The question is which of 11 sheets that contain selenium has an electron affinity of 5.5 eV, within 0.1 eV. I calculated the electron affinity with r2SCAN+rVV10 in VASP 6.6.1, one candidate at a time. For the geometries, I used structures that had already been relaxed with PBE+D3(BJ), a different method. From earlier calculations we already know the band gap of every candidate:

| candidate | form | band gap (eV) |
|---|---|---|
| GeSn3Se8 | single layer | 0.6 |
| GeSnSe4 | 2 layers | 0.4 |
| PtSe2 | parallel, Se over Se | 1.0 |
| WSe2 | 3 layers | 1.2 |
| Mo2Se3S | 2 layers | 1.1 |
| Bi2TeSe2 | 3 layers | 0.9 |
| Bi2Sb2Te5Se | single layer | 0.9 |
| ZrHfSe4 | single layer | 0.7 |
| Ta2Se5 | 2 layers | 0.9 |
| GaSe | 2 layers | 1.9 |
| Bi2Se3 | single layer | 1.3 |

Earlier results for sheets that contain selenium show that a larger band gap mostly goes with a smaller electron affinity, so that's a useful guide for picking the next candidate.

ZrHfSe4 comes first, at 5.1 eV.

Too low means going to a smaller band gap. For GeSnSe4 (band gap 0.4 eV) the result is 5.7 eV.

Drawing a straight line through the previous two points, the target should be near a band gap of 0.5 eV. The nearest remaining candidate is GeSn3Se8, at 0.6 eV, which gives 5.5 eV.

This crystal fits 5.5 eV, which means the search is over after three runs.